SevenNet-l3i5 calculations in SevenNet are used to find the share of Ba replaced by Sr at which the mean nearest-neighbour distance of Ba6GaBiO2 (P4/mmm) equals 2.820 Å to within 0.009 Å. Runs are available at 0, 16.7, 50, 83.3 and 100 % and at no other settings.

The search opens with a run at 0 %, which gives 2.988 Å. With the first run at a limit of the range and its value too high, the remaining choices all lie on one side. The run at 50 % yields 2.880 Å. Fitting a straight line through the last two runs, we expect the target near 78 %. The closest setting available is 83.3 %, and there the result is 2.824 Å. With this result inside the tolerance, we stop after three runs.